Using PET-OMat-S in UPET, I compute the minimum optical phonon frequency of one candidate after another among 9 crystals of space group P2_13 until one is at 105 cm⁻¹ to within 6 cm⁻¹.

Here is the mean nearest-neighbour distance of each candidate, as known from earlier work:

```
candidate  mean nearest-neighbour distance (Å)
RuSi                                      2.38
OsSi                                      2.37
CoSi                                      2.31
FeSi                                      2.27
AlCo                                      2.38
MoGe                                      2.52
CoGe                                      2.38
BaPtBi                                    2.91
AuSnSb                                    2.80
```

Previous results for crystals of space group P2_13 link a larger mean nearest-neighbour distance with a lower minimum optical phonon frequency in most cases, and I choose the next candidate with that in mind.

Candidate 1 is FeSi. Result: 208 cm⁻¹.

To bring the value down I chose AuSnSb, whose mean nearest-neighbour distance of 2.80 Å is larger. Its result is 37 cm⁻¹.

Linear estimate: mean nearest-neighbour distance about 2.59 Å. Nearest remaining: MoGe, 2.52 Å. Result: 112 cm⁻¹.

The search turns up nothing further. What I have so far, together with the rule behind the search, places the wanted mean nearest-neighbour distance between 2.52 Å and 2.80 Å. I have no untried candidate in that range. My closest result remains 112 cm⁻¹, for MoGe.